**Adjustment of pressure for a prescribed electronic permittivity of AsF5 (I4/m)**

At which pressure does the electronic permittivity of AsF5 (I4/m) reach 2.285, within 0.008? This is determined by calculations with PBE+D3(BJ) in VASP 6.6.1. No settings other than 0, 0.5, 1, 1.5 and 2 GPa were considered in the calculations.

A first run is made at 0 GPa. It gives 2.156. A value that was too low was obtained in the first run, which used one of the two extreme settings. The remaining candidates all lay on one side, and 1 GPa was taken next. The result was 2.247. The last two runs, joined by a straight line, place the target at about 1.42 GPa. At 1.5 GPa, the nearest setting available, 2.281 is obtained. This value lies within the tolerance, so the search was concluded after three runs.